Finding a crystal with a chosen longitudinal speed of sound among crystals that contain phosphorus

Among 12 crystals that contain phosphorus, we seek one whose longitudinal speed of sound equals 6.870 km/s within 0.200 km/s, evaluating the candidates one after another with r2SCAN in VASP 6.6.1.

The table below gives the known mean atomic mass of each candidate.

| candidate | mean atomic mass (u) |
|---|---|
| NiP2 (Pa-3) | 40.2 |
| AlP (wurtzite) | 29.0 |
| YP (rock salt) | 59.9 |
| BaTaPO2 (P4/mmm) | 76.3 |
| AlIn2AsP2 (I-4m2) | 65.6 |
| In3AsP2 (Imm2) | 80.2 |
| PdP2 (Pa-3) | 56.1 |
| In4Sb3P (P-4m2) | 106.9 |
| B3P2N (P3m1) | 18.1 |
| TaP (rock salt) | 106.0 |
| PtP2 (Pa-3) | 85.7 |
| Al4P3N (P-43m) | 26.9 |

Previous results for crystals that contain phosphorus suggest that their longitudinal speed of sound mostly falls as the mean atomic mass rises, being lower where the mean atomic mass is higher. This relation guided which candidates were tried.

For the first candidate, AlIn2AsP2, the calculation gives 5.232 km/s. The value falls short of the target, so the next candidate has a lower mean atomic mass. This is NiP2, with 40.2 u, and it gives 7.871 km/s. Following a linear estimate of about 49.8 u for the mean atomic mass, we choose PdP2, the closest remaining candidate at 56.1 u, and obtain 6.947 km/s. The search ends with PdP2, whose result of 6.947 km/s meets the target of 6.870 km/s, after three runs.